Locating the share of O replaced by N at which LuYSi2O7 (C2) reaches a target lattice parameter c

The target is a lattice parameter c of 4.773 Å for LuYSi2O7 (C2), with a tolerance of 0.002 Å. We vary the share of O replaced by N and calculate each setting with PBE in Quantum ESPRESSO. Keep in mind that calculations can be run only at 0, 4.76, 7.14 and 14.29 %, so the answer has to be one of these settings.

A first run at 0 % yields 4.754 Å. Since the first run, at the very edge of the range, fell short of the target, the search could only move one way. The run at 7.14 % followed and returned 4.778 Å. Following a straight line through the last two runs leads to roughly 5.7 %. The closest available setting, 4.76 %, yields 4.770 Å. Neither 4.76 % nor 7.14 % gives a result within the tolerance, although the target of 4.773 Å lies between them and they are adjacent among the available settings. The closer of the two is 4.76 %, with 4.770 Å. Drawing a straight line between their results gives an estimate of about 5.7 % for the target.